Among 17 crystals of three elements, one with a transverse speed of sound of 2.5 km/s, within 0.1 km/s, is sought. Calculations with PET-OMat-S in UPET are run one candidate at a time. The table below shows the mean nearest-neighbour distance for each candidate. The values come from earlier calculations.

```
candidate  structure  mean nearest-neighbour distance (Å)
HfWSi           Ima2                               2.6129
Hf3V2N5         Immm                               2.1612
CoPdSi2         P4mm                               2.3573
Li6CoBi2       P-62m                               2.7964
GeSn5N8         R-3m                               2.1034
PdPt3Si4         P-1                               2.4358
Ti2NbN3         Immm                               2.1248
NbCo2Ni         Pmm2                               2.4599
Hg4TeSe3       P-43m                               2.7462
CdHgS2          P3m1                               2.5801
Ta2NbC3         Immm                               2.2330
Mn5Ni2Pt3     P4/mmm                               2.6194
TaNbN2            Pm                               2.0852
Cd2TeSe        P-4m2                               2.7491
LaAl3Ni         I4mm                               2.5613
CoNi2Pd        I-4m2                               2.5682
Pt4GeTe5        R-3m                               2.7962
```

We choose candidates using a trend in earlier results for crystals of three elements. In these, the transverse speed of sound is mostly lower when the mean nearest-neighbour distance is larger. First, Ta2NbC3 is calculated. The result is 3.8 km/s. Since the value is too high, we move to a larger mean nearest-neighbour distance. The candidate is CoNi2Pd (2.5682 Å), which gives 2.9 km/s. A straight line through the last two results puts the target at a mean nearest-neighbour distance of about 2.7172 Å. Of the candidates left, Hg4TeSe3 comes nearest, with 2.7462 Å. It gives 1.4 km/s. A linear estimate from the last two results gives a mean nearest-neighbour distance of about 2.6157 Å. The closest remaining candidate is HfWSi, at 2.6129 Å. It gives 2.5 km/s. This is the crystal we were looking for. No more candidates are needed.